Among 9 crystals that contain nitrogen, we look for one with a mean nearest-neighbour distance of 1.934 Å, to within 0.020 Å. Each candidate is calculated in turn, with PBE in GPAW.

We start from the known mean atomic mass of each candidate:

| candidate | structure | mean atomic mass (u) |
|---|---|---|
| AlBPN | P3m1 | 21 |
| TaNbN2 | Pmm2 | 75 |
| YScGaN3 | P3m1 | 41 |
| Ge3N4 | Fd-3m | 39 |
| In4As2PN | Pm | 82 |
| Zr3TiN4 | Pm-3m | 47 |
| HfTiSnN3 | P3m1 | 65 |
| TaRuN2 | P-6 | 78 |
| InBPN | R3m | 43 |

The choice is guided by earlier results for crystals that contain nitrogen, in which those with a higher mean atomic mass mostly have a larger mean nearest-neighbour distance.

The first candidate, HfTiSnN3, comes out at 2.208 Å.

Above the target, so we choose Ge3N4, whose mean atomic mass of 39 u is lower, and obtain 1.948 Å.

Close enough to 1.934 Å. This crystal is the one we were after.